The task is to find which of 10 crystals of space group I4/m that contain oxygen has a lattice parameter c of 8.3990 Å, to within 0.0200 Å. We work through the candidates one by one. The calculations use r2SCAN+rVV10 in the unnamed plane-wave code.

The following table lists the mean atomic mass of the candidates, which is already known.

<table>
<tr><th>candidate</th><th>mean atomic mass (u)</th></tr>
<tr><td>CaWPb2O6</td><td>73</td></tr>
<tr><td>Ca2ZrTiO6</td><td>32</td></tr>
<tr><td>Sr2MgMoO6</td><td>39</td></tr>
<tr><td>Ba2CaWO6</td><td>59</td></tr>
<tr><td>ZrTiPb2O6</td><td>65</td></tr>
<tr><td>Sr2TiSnO6</td><td>44</td></tr>
<tr><td>Sr2CuTeO6</td><td>46</td></tr>
<tr><td>MgMoPb2O6</td><td>63</td></tr>
<tr><td>Sr2ZrTiO6</td><td>41</td></tr>
<tr><td>Mg2ZrTiO6</td><td>28</td></tr>
</table>

Among crystals of space group I4/m that contain oxygen, a higher mean atomic mass mostly goes with a larger lattice parameter c. This is known from earlier results. It guided my choice.

The first candidate is MgMoPb2O6. Its lattice parameter c comes out as 8.0164 Å.

The result is below the target. The next candidate should have a higher mean atomic mass. We choose CaWPb2O6, at 73 u. It gives 8.3844 Å.

This result is within the tolerance, so the search is over. This is the crystal we wanted.